Among 14 crystals of space group Pmm2 that contain phosphorus, we look for one with a shear modulus of 105.4 GPa, within 4.0 GPa. The shear modulus is calculated with PET-OMat-S using UPET 0.3.1, for one candidate after another. Each candidate's formation energy has been calculated before, and the values are summarised below.

```
candidate,formation energy (eV/atom)
Ga5InP6,-0.379
AlGa3SbAsP2,-0.329
Cu3BiP,0.134
In3AsP2,-0.227
Ga6As4PN,-0.273
GaInSbP,-0.154
ZnPbSbP,0.058
TaWMo2P4,-0.662
GaInBiP,-0.049
In4SbAsP2,-0.174
GaInAsP,-0.277
Ta3VP4,-0.864
Nb4AsP3,-0.901
VRe3P4,-0.391
```

For crystals of space group Pmm2 that contain phosphorus, a higher formation energy has mostly gone together with a lower shear modulus in earlier results. We use this to decide which candidate to try.

We begin with Ta3VP4. Its shear modulus comes out as 119.8 GPa.

Too high. VRe3P4, with a higher formation energy of −0.391 eV/atom, comes next. It yields 105.8 GPa.

With this result the search ends: this crystal is the one that was looked for.